The question is which biaxial strain in the (0001) plane brings the density of ScInN2 (R-3m) to 6.66 g/cm³, within 0.02 g/cm³. Calculations with PBEsol in VASP answer it. Runs are possible only at -2, -1, 0, +1 and +2 %.

Starting at 0 % yields 6.56 g/cm³. So far the result is too low. Since stretching a crystal usually lowers its density, the next setting is -2 %. It gave 6.75 g/cm³.

A straight line through the last two results points to roughly -1.1 %. The next run uses -1 %, the nearest setting. It yields 6.66 g/cm³. This is close enough to 6.66 g/cm³. The search is complete.